What we set out to find was the biaxial strain in the (0001) plane that brought the band gap of ZnS (R3m) to 1.94 eV within 0.02 eV, using TPSS calculations in VASP. We did not relax the structures in these runs. That had been done beforehand with r2SCAN. Only the settings 0, +1.5, +3 and +4.5 % are admissible for the calculations.

At +3 %, the starting point, the calculation gave 2.08 eV. The value so far was too high. One point could not tell us the direction, so a second run at +1.5 % was needed, and it gave 2.24 eV.

Going by a straight line through the two latest results, the target sat at roughly +4.3 %. The closest setting on offer was +4.5 %, which came out at 1.93 eV. This result was close enough to the target of 1.94 eV, and the search ended after three runs.